### Which biaxial strain in the (001) plane gives SnPbO3 (I4/mcm) the band gap we want

Here's the question. At what biaxial strain in the (001) plane does the band gap of SnPbO3 (I4/mcm) reach 1.61 eV, within 0.01 eV? We answer it with PBEsol calculations in VASP. We can't pick any setting we like. We can run at -1.5, -0.75, 0, +0.75 and +1.5 %, and only there.

The first run is at 0 %, and it gives 1.65 eV.

The value is too high. To see which way it moves, we need a second run. At -0.75 % it's 1.69 eV.

Put a straight line through those two points. The target sits at roughly +0.75 %. We run +0.75 %, the nearest setting, and get 1.60 eV.

That is within the tolerance. We stop here.